How the biaxial strain in the (001) plane can be chosen to give Al2Ni3Pt3 (Pmmm) a set volume per atom

We now ask at which biaxial strain in the (001) plane the volume per atom of Al2Ni3Pt3 (Pmmm) reaches 13.572 Å³, to within 0.007 Å³, and we answer this with calculations using EAM in LAMMPS. We should keep in mind that runs are possible only at 0, +0.8, +1.6 and +2.4 %.

Our first run is made at +0.8 % and returns 13.480 Å³. We know that stretching a crystal usually gives it more volume. With the current value too low, this points us toward +2.4 %, and the run there gives 13.570 Å³. That falls within the tolerance, so no further runs are needed, and the search is complete after two runs.